The target is a Young's modulus of 123.92 GPa, within 5.00 GPa, and the candidates are 13 crystals that contain magnesium. Calculations with MACE-MPA-0 in MACE are run for one of them at a time. Earlier calculations give the formation energy of each candidate, as listed below.

<table>
<tr><th>candidate</th><th>structure</th><th>formation energy (eV/atom)</th></tr>
<tr><td>MgZn7S8</td><td>P3m1</td><td>-0.88</td></tr>
<tr><td>MgZnSe2</td><td>R-3m</td><td>-0.82</td></tr>
<tr><td>Mg2Mn4SeS5</td><td>P3m1</td><td>-0.81</td></tr>
<tr><td>MgZn2S3</td><td>P3m1</td><td>-1.01</td></tr>
<tr><td>MgHgSi2S6</td><td>R3</td><td>-0.52</td></tr>
<tr><td>Cs2Mg3SeN2</td><td>P6/mmm</td><td>-0.23</td></tr>
<tr><td>Mg7Zr</td><td>Fm-3m</td><td>0.04</td></tr>
<tr><td>MgSn2PbO6</td><td>R3</td><td>-1.86</td></tr>
<tr><td>Mg2GeO4</td><td>P-3m1</td><td>-2.43</td></tr>
<tr><td>MgCdS2O8</td><td>Amm2</td><td>-1.80</td></tr>
<tr><td>BaMg4</td><td>I4/mmm</td><td>0.01</td></tr>
<tr><td>Mg2SiGeN4</td><td>Pc</td><td>-0.94</td></tr>
<tr><td>Mg2AlAgS4</td><td>I-42m</td><td>-1.10</td></tr>
</table>

We are guided by earlier results for crystals that contain magnesium, in which those with a higher formation energy mostly show a lower Young's modulus.

First we calculate Mg7Zr and obtain 52.29 GPa.

The result falls short of the target. Next comes MgZn7S8, with a lower formation energy of -0.88 eV/atom, and it gives 75.68 GPa.

That is too low, so we turn to a crystal with a lower formation energy: MgCdS2O8, whose formation energy is -1.80 eV/atom. It gives 75.95 GPa.

The value falls short, so we go to Mg2GeO4, whose formation energy of -2.43 eV/atom is lower. We obtain 145.65 GPa.

Since the value is too high, we pick a candidate with a higher formation energy. That is MgSn2PbO6, at -1.86 eV/atom, which yields 122.14 GPa.

With this crystal the target of 123.92 GPa is met, and the search ends after five runs.